## Matching a target formation energy within a set of crystals that contain sodium

The task: find, among 15 crystals that contain sodium, one with a formation energy of -1.2447 eV/atom, to within 0.1000 eV/atom. Each candidate is calculated separately with PBEsol in Quantum ESPRESSO.

The table lists the volume per atom for each candidate. These values come from earlier calculations.

<table>
<tr><th>candidate</th><th>structure</th><th>volume per atom (Å³)</th></tr>
<tr><td>NaCuO2</td><td>Cmcm</td><td>13.111</td></tr>
<tr><td>NaVAgF6</td><td>F-43m</td><td>16.252</td></tr>
<tr><td>NaNbO3</td><td>Amm2</td><td>12.388</td></tr>
<tr><td>Na2Cd3Te4</td><td>P-43m</td><td>33.625</td></tr>
<tr><td>NaTi2BiO6</td><td>R3</td><td>11.576</td></tr>
<tr><td>Na2In3AgS6</td><td>C2/m</td><td>20.092</td></tr>
<tr><td>NaLiV2O6</td><td>C2/c</td><td>13.500</td></tr>
<tr><td>CsNa2CuS2</td><td>P4mm</td><td>27.355</td></tr>
<tr><td>Na2SrSiS4</td><td>I-42m</td><td>23.031</td></tr>
<tr><td>CsNa2ScF6</td><td>I4/m</td><td>18.260</td></tr>
<tr><td>RbNaBeF4</td><td>P6_3</td><td>16.438</td></tr>
<tr><td>NaClO3</td><td>P2_13</td><td>14.263</td></tr>
<tr><td>K3NaS2O8</td><td>P-3m1</td><td>14.431</td></tr>
<tr><td>Na8SeS3</td><td>Pm-3m</td><td>23.717</td></tr>
<tr><td>Na3YIn2S6</td><td>C2/m</td><td>21.253</td></tr>
</table>

In crystals that contain sodium, volume per atom and formation energy mostly rise together: a larger volume per atom goes with a higher formation energy. Earlier results show this, and we use it here.

1. We calculate NaLiV2O6 first. It gives -2.3788 eV/atom.
2. Below the target. Next candidate: Na3YIn2S6, with a larger volume per atom of 21.253 Å³. Result: -1.2245 eV/atom.

This is the crystal we wanted. It took two runs.